**Tuning the maximum zone-centre phonon frequency without LO shift of ZnS (zinc blende) by pressure**

Problem: find the pressure at which the maximum zone-centre phonon frequency without LO shift of ZnS (zinc blende) reaches 311 cm⁻¹ within 2 cm⁻¹. The maximum zone-centre phonon frequency without LO shift is calculated with PBEsol in VASP. Calculations are available only at the following settings: 0, 1.5, 3, 4.5 and 6 GPa.

At 0 GPa the calculation yields 280 cm⁻¹.

With 3 GPa, the next run gives 297 cm⁻¹. This setting was chosen because the first run, made at the outermost available setting, gave a value below the target, which leaves settings on one side only.

A straight line through the last two runs reaches the target at about 5.5 GPa. The nearest available setting is 6 GPa, which gives 311 cm⁻¹.

The result lies within the tolerance, so the search ends here.